**The share of O replaced by S at which ZnAg2SiO4 (Pc) reaches a given formation energy**

This part of the data set asks at which share of O replaced by S the formation energy of ZnAg2SiO4 (Pc) reaches -1.3229 eV/atom, within 0.0500 eV/atom. The answer comes from calculations with MACE-MPA-0+D3(BJ) in MACE 0.3.16. The settings covered by the runs are 0, 25, 62.5, 87.5 and 100 %. No other settings can be checked with this data.

A first run is made at 100 %. It gives -0.5622 eV/atom.

The search started at one end of the available settings. That first value is too high, so the remaining candidates all lie on one side, and 87.5 % comes next. Its result is -0.6606 eV/atom.

Following a straight line through the two most recent runs, the target would be met at roughly 3 %. At 0 %, the nearest setting, the result is -1.5575 eV/atom.

From a straight line through the last two points, the target lies at about 23 %. The run at 25 %, which is closest to that, gives -1.3110 eV/atom.

Since this falls within the tolerance, the search is complete.